# Finding the pressure that gives GeO2 (rutile) a chosen volume per atom

Using PBEsol in VASP 6.6.1, we look for the pressure that brings the volume per atom of GeO2 (rutile) to 9.06 Å³, within 0.03 Å³. The set of possible runs is fixed: 0, 5, 10 and 15 GPa.

A first calculation at 0 GPa yields 9.43 Å³. The value so far is too high. Since pressure lowers the volume per atom, the next run moves to 10 GPa, which gives 9.06 Å³. That is within the tolerance, and the search is complete.